Biaxial strain in the (0001) plane as a handle on the strain normal to the plane of ZrMoN2 (P-6m2)

At which biaxial strain in the (0001) plane does the strain normal to the plane of ZrMoN2 (P-6m2) come to -0.839 %, within 0.080 %? Calculations with PBEsol in GPAW answer this. Keep in mind that calculations are possible at -1.5, -0.75, +0.75 and +1.5 % only.

The search begins at -1.5 %, which gives 0.873 %.
So far the result is too high, and it is known that a crystal that is stretched in a plane usually gets thinner across it. The search therefore continues with -0.75 % and obtains 0.425 %.
Taking a straight line through the last two points, the target falls at about +1.37 %. Running at the nearest setting, +1.5 %, gives -0.823 %.
That is close enough to -0.839 % to lie within the tolerance, so the search stops after three runs.